Target: a volume per atom of 27.2 Å³, within 0.7 Å³, among 13 crystals that contain tin. Candidates are calculated sequentially with PBE+D3 in CP2K. For all candidates, the mean atomic mass is available in advance:

```
candidate   structure  mean atomic mass (u)
Sn4Te2Se5S       P3m1                  96.4
Ca4SnAs          I4mm                  59.0
SnO2             Fddd                  50.2
CuSnO2           P4mm                  53.6
Li2Sn2C3          R3m                  41.0
SnO2           P6_3mc                  50.2
SnCO4            P2_1                  32.5
MgSnSb2          Ima2                  96.6
SnO2           P6_222                  50.2
BaSnF4         P4/nmm                  55.3
GeSn2Pb3         Imm2                 155.3
SiGeSn2            Pm                  84.5
SiGeSn2O8          P1                  38.8
```

Earlier results for crystals that contain tin show that those with a higher mean atomic mass mostly have a larger volume per atom, and this guides the choice of the next candidate. We begin with Li2Sn2C3, which gives 14.3 Å³. Since the value is too low, MgSnSb2 is tried next because of its higher mean atomic mass of 96.6 u. Its result is 27.6 Å³. With this result inside the tolerance, the crystal sought has been found.